**Screening crystals of space group Imm2 for a chosen formation energy**

Among 12 crystals of space group Imm2, one with a formation energy of −0.414 eV/atom is sought. The tolerance is 0.100 eV/atom. Candidates are calculated one after another with r2SCAN in VASP.

The table shows the mean nearest-neighbour distance for each candidate. These values were obtained in earlier calculations.

```
candidate     mean nearest-neighbour distance (Å)
AlIn4As4P                                    2.55
Al2InAs2N                                    2.26
B3AsN2                                       1.66
Ta3WN4                                       2.21
In2BSb3                                      2.49
LaYAl2O6                                     1.98
CsRbAl2As2O7                                 1.96
Y2ScAlInN5                                   2.25
HfTiW2Mo2                                    2.79
Zn5Te4Se                                     2.57
Rb2Al2As2O7                                  1.95
Hf2SiSnO8                                    1.91
```

Within crystals of space group Imm2, the formation energy is mostly higher where the mean nearest-neighbour distance is larger. This rule from earlier results directs the search. The first candidate is In2BSb3. Its formation energy comes out as 0.094 eV/atom. Too high a value calls for a smaller mean nearest-neighbour distance. The next candidate is Al2InAs2N, at 2.26 Å. The result is −0.442 eV/atom. The target of −0.414 eV/atom is reached within the tolerance. This crystal is the answer, found after two runs.